Among 14 crystals of space group P4/mmm, one with a Debye temperature of 266 K (tolerance 10 K) is wanted. Candidates are calculated singly with PBE in the unnamed plane-wave code.

The mean nearest-neighbour distance of each candidate is known from earlier calculations:

| candidate | mean nearest-neighbour distance (Å) |
|---|---|
| CoAu | 2.732 |
| Hf3NbO8 | 2.193 |
| HfAl2SnO6 | 1.996 |
| ZnCdO2 | 2.287 |
| V2SiC | 2.274 |
| BaAl4Si3 | 2.687 |
| Ta2SiC | 2.415 |
| Nb2SiC | 2.419 |
| FeCoNi2 | 2.480 |
| Ba2ZrNbO6 | 2.243 |
| MgIn3 | 3.231 |
| TiAg2MoO6 | 2.061 |
| Ba2SrHf3O9 | 2.259 |
| Sr2NbSnO6 | 2.207 |

Previous results for crystals of space group P4/mmm show mean nearest-neighbour distance and Debye temperature moving in opposite directions in most cases, with a larger mean nearest-neighbour distance usually paired with a lower Debye temperature. This guides the selection.

We start with FeCoNi2. Its Debye temperature comes out as 504 K. Above the target, so the search turns to a larger mean nearest-neighbour distance. MgIn3, at 3.231 Å, yields 149 K. The result is below the target. We move to a smaller mean nearest-neighbour distance and try CoAu (2.732 Å), which gives 261 K. The search therefore ends here, with this crystal as the one sought.